Which of 8 crystals of space group Fddd has a density of 4.78 g/cm³, within 0.30 g/cm³? Candidates are run in turn with PBE in VASP 6.6.1. For guidance, the mean atomic mass of each candidate is known and tabulated here.

```
candidate,mean atomic mass (u)
VSi2,35.70
SiO2,20.03
LiH2,2.99
TaSi2,79.04
Sr2P,68.74
Ho2O,115.29
Nb2Br,88.57
Ni,58.69
```

The choice of candidates follows a trend seen earlier for crystals of space group Fddd. Where the mean atomic mass is higher, the density is mostly higher as well. The first candidate is Nb2Br. Its density comes out as 7.42 g/cm³. The result is too high. Ni, with a lower mean atomic mass (58.69 u), follows and gives 8.86 g/cm³. Contrary to the guiding rule, Ni is further from the target. Other factors besides mean atomic mass are involved, and the search goes on. Since the result is above target, LiH2 is chosen for its lower mean atomic mass of 2.99 u. It gives 0.73 g/cm³. The last two results, joined by a straight line, point to a mean atomic mass of roughly 30.74 u. Next: VSi2 (35.70 u), result 4.64 g/cm³. This crystal meets the target, and no further candidates need to be checked.